The question addressed here is which of 13 sheets that contain phosphorus reaches a band gap of 1.02 eV, allowing a deviation of 0.06 eV. Candidates were calculated singly with PBE+D3(BJ) in GPAW. The table below gives, for each candidate, the mean nearest-neighbour distance obtained in earlier calculations.

| candidate | form | mean nearest-neighbour distance (Å) |
|---|---|---|
| InCuP2Se6 | single layer | 2.3156 |
| ZnAl2P2I2 | single layer | 2.4109 |
| Ti2AsPCl2 | 2 layers | 2.4526 |
| Hg2PI | 3 layers | 2.6193 |
| Be2PI | 2 layers | 2.1753 |
| Zn2PBr | 3 layers | 2.3630 |
| TaPbPCl | 2 layers | 2.5402 |
| InBiPBr | turned 180°, Bi over In | 2.8366 |
| Pd3P2S8 | 2 layers | 2.1174 |
| SiP2 | 2 layers | 2.2587 |
| MoPBr | 2 layers | 2.4985 |
| Zn2PI | 3 layers | 2.4050 |
| B4PN3 | 2 layers | 1.5127 |

Earlier results for sheets that contain phosphorus show that those with a larger mean nearest-neighbour distance mostly have a smaller band gap. This tendency guides the choice of the next candidate.

The first candidate is Ti2AsPCl2, whose band gap comes out as 0.54 eV.

As the result falls short of the target, the search moves to a smaller mean nearest-neighbour distance. The next candidate, SiP2 (2.2587 Å), yields 0.99 eV.

This crystal meets the target within the tolerance and is the one sought.